Crystals with the rock-salt structure screened for a target maximum atomic spin moment

There are 9 crystals with the rock-salt structure to choose from. We look for one with a maximum atomic spin moment of 7.00 μB, within 0.20 μB. The maximum atomic spin moment is calculated with PBEsol in the unnamed code, one candidate at a time. Earlier calculations give the density of states near the Fermi level of every candidate. These values are listed below.

```
candidate  DOS within 0.2 eV of the Fermi level (states/eV per atom)
MnO                                                            0.524
MnS                                                            0.625
GdAs                                                           0.105
FeO                                                            0.633
GdS                                                            0.771
NiCl                                                           0.797
GdP                                                            0.110
CoO                                                            1.963
CoH                                                            0.616
```

Earlier results for crystals with the rock-salt structure show a trend. Those with a higher density of states near the Fermi level mostly have a smaller maximum atomic spin moment. We use this to choose the next candidate.

The first candidate is NiCl. Its maximum atomic spin moment comes out as 0.86 μB. The result is below the target. The next candidate should have a lower density of states near the Fermi level. We take GdAs, whose density of states near the Fermi level is 0.105 states/eV per atom. It gives 6.93 μB. The value agrees with 7.00 μB within the tolerance. So this crystal is the one we wanted.